Among 12 sheets that contain zirconium, a crystal with a band gap of 0.85 eV, within 0.04 eV, is sought. Candidates are calculated one after the other with LDA in GPAW. Values of mean nearest-neighbour distance from earlier calculations are given below for each candidate.

| candidate | form | mean nearest-neighbour distance (Å) |
|---|---|---|
| ZrHfS4 | single layer | 2.513 |
| ZrNbTe2Se2 | single layer | 2.651 |
| ZrBr2 | single layer | 2.702 |
| ZrHfTe2Se2 | single layer | 2.697 |
| ZrI2 | single layer | 2.882 |
| CeZrS2O2 | single layer | 2.330 |
| ZrPtSe2S2 | single layer | 2.449 |
| ZrS2 | parallel, S over a deeper S | 2.528 |
| Zr2PtSnTe8 | single layer | 2.752 |
| ZrSn2Te6 | single layer | 2.875 |
| Zr2PtSe6 | single layer | 2.555 |
| ZrSnSe4 | single layer | 2.661 |

In choosing candidates, use is made of earlier results for sheets that contain zirconium, in which a smaller band gap was mostly found where the mean nearest-neighbour distance was larger. A first calculation was made for ZrHfS4, giving 0.93 eV. The last result lies above the target, which points to a crystal with a larger mean nearest-neighbour distance. ZrS2, at 2.528 Å, produces 0.84 eV. Since this crystal meets the target, it is taken as the result of the search, which required two runs.